**Tuning the band gap of LaYH6O6 (P-6) through the biaxial strain in the (0001) plane**

Using PBE in CP2K, we search for the biaxial strain in the (0001) plane that gives LaYH6O6 (P-6) a band gap of 3.901 eV, within 0.004 eV. Before these calculations, the structures were relaxed with a different method, r2SCAN. At settings other than -2.4, -1.2, 0, +1.2 and +2.4 %, no runs could be done.

We start at 0 %, which gives 3.917 eV. The value is too high. Since a single run does not show the direction, a second run follows at -2.4 %, giving 3.968 eV.

A straight line through the last two runs reaches the target at about +0.8 %. The nearest available setting is +1.2 %, which gives 3.898 eV. The difference from the target is within the tolerance, and the search was complete after three runs.